Target: a shortest interatomic distance of 2.045 Å, within 0.009 Å. Candidates: 8 crystals that contain hafnium. Method: r2SCAN in the unnamed plane-wave code, one candidate at a time.

For all candidates, the mean atomic mass is known in advance:

| candidate | mean atomic mass (u) |
|---|---|
| HfO2 (fluorite) | 70 |
| HfSiO4 (I4_1/amd) | 45 |
| HfN (rock salt) | 96 |
| HfO2 (P4_2/nmc) | 70 |
| HfO2 (P2_1/c) | 70 |
| HfC (rock salt) | 95 |
| HfCdO3 (cubic perovskite) | 68 |
| HfO2 (Pca2_1) | 70 |

For crystals that contain hafnium, earlier results link the two properties. Those with a higher mean atomic mass mostly have a larger shortest interatomic distance. The next candidate is chosen on this basis.

First candidate: HfSiO4. Result: 1.623 Å.

Below the target, so we move to a higher mean atomic mass. HfO2 (fluorite) has 70 u and gives 2.190 Å.

Linear estimate: a mean atomic mass of about 64 u. Nearest remaining candidate: HfCdO3 (68 u). Result: 2.036 Å.

This crystal meets the target of 2.045 Å. The search ends here.